**Screening crystals of space group R-3 by lattice parameter c**

This memo tracks a search through 8 crystals of space group R-3 for a lattice parameter c of 15.95 Å, within 0.20 Å. Each candidate is run separately with PW91 in GPAW 26.7.0. Here is the known mean atomic mass for every candidate.

```
candidate,mean atomic mass (u)
CaPdBr6,78.24
InTlF6,54.15
CaPdF6,32.56
KTaO3,53.61
Y2AlGaO6,37.05
NaTaO3,50.39
CaPdCl6,44.90
GaInO3,46.51
```

Within crystals of space group R-3, the lattice parameter c is mostly larger when the mean atomic mass is higher, based on earlier results. We lean on that here. First up is KTaO3, with a lattice parameter c of 18.05 Å. Too high. Next is Y2AlGaO6, whose mean atomic mass is lower at 37.05 u, and it gives 12.92 Å. Linear estimate from the last two results: a mean atomic mass of about 46.83 u. Among the candidates left, GaInO3 is closest (46.51 u) and gives 14.29 Å. Too low. Next is NaTaO3, whose mean atomic mass is higher at 50.39 u, and it gives 15.93 Å. That matches the target of 15.95 Å, and the search ends with this crystal.